# Finding the biaxial strain in the (0001) plane that gives Al2GaInO6 (R3) a target volume per atom

Task: find the biaxial strain in the (0001) plane at which the volume per atom of Al2GaInO6 (R3) reaches 10.119 Å³, within 0.030 Å³. Each run calculates the volume per atom with SevenNet-0 in SevenNet. Runs are possible only at -2, -1, 0, +1 and +2 %.

Run 1 at 0 %: 9.979 Å³.
So far the value is too low. Given that stretching a crystal usually gives it more volume, +1 % is run next and produces 10.107 Å³.
The result lies within the tolerance of the target, and the search stops after two runs.